The task is to find which of 12 single layers has an effective hole mass of 0.6 mₑ, within 0.1 mₑ. The effective hole mass is calculated for one candidate at a time with r2SCAN in VASP.

The table below lists the band gap of every candidate, as known from earlier calculations.

| candidate | band gap (eV) |
|---|---|
| WMo3Te2Se6 | 1.4 |
| MgI2 | 4.3 |
| GaInS2 | 2.4 |
| AlN | 3.5 |
| Al8Te4Se3S | 1.9 |
| TiSn3S8 | 0.8 |
| PbBrF | 3.5 |
| YSnSbS4 | 1.1 |
| Ga2In2SeS3 | 2.3 |
| Cr2I3Br3 | 1.6 |
| Sn2PNCl2 | 1.0 |
| Sc3BiTe3Se3 | 1.4 |

Earlier results for single layers show that those with a larger band gap mostly have a larger effective hole mass. This guides which candidate to try next.

For the first candidate, Cr2I3Br3, the calculation gives 1.3 mₑ. The target lies below this result, so the search continues with Sn2PNCl2, which has a smaller band gap of 1.0 eV. It yields 0.3 mₑ. A linear estimate based on the last two results points to a band gap of about 1.2 eV. The nearest candidate still available is YSnSbS4, with 1.1 eV. It gives 0.4 mₑ. That is too low, so the next candidate has a larger band gap: WMo3Te2Se6, with 1.4 eV. It gives 0.6 mₑ. This is the crystal the search was looking for.